Identifying a crystal with the required bulk modulus from among crystals that contain aluminium

This memo sets out a search among 9 crystals that contain aluminium for a bulk modulus of 149.39 GPa within 5.00 GPa, calculating one candidate at a time with MACE-MPA-0 in MACE 0.3.16.

The table below lists the formation energy of every candidate, as obtained in earlier calculations.

| candidate | formation energy (eV/atom) |
|---|---|
| Al4PN3 (Cm) | −1.0321 |
| NaAlGe (half-Heusler) | −0.0220 |
| Al3Ga4As6P (I-4m2) | −0.4260 |
| Sc4AlInN6 (Cmmm) | −1.3720 |
| Nb6AlPt (Pm-3) | −0.3259 |
| AlIn2N3 (Cmc2_1) | −0.4267 |
| Al3In2As4P (Imm2) | −0.3863 |
| Ti4CrAlN2 (P-6m2) | −0.9905 |
| LaNbAlPbO6 (F-43m) | −2.6881 |

For crystals that contain aluminium, previous results indicate that the bulk modulus is mostly lower where the formation energy is higher. The choice of the next candidate follows this trend. Al3Ga4As6P was calculated first and gives 74.24 GPa. Next comes Sc4AlInN6, chosen for its lower formation energy of −1.3720 eV/atom because the last result was too low, and it yields 196.44 GPa. From the last two results, a linear estimate puts the target at a formation energy of roughly −1.0078 eV/atom. Among those left, Ti4CrAlN2 is nearest with −0.9905 eV/atom. It yielded 153.61 GPa. That identifies the crystal sought. The search is complete after three runs.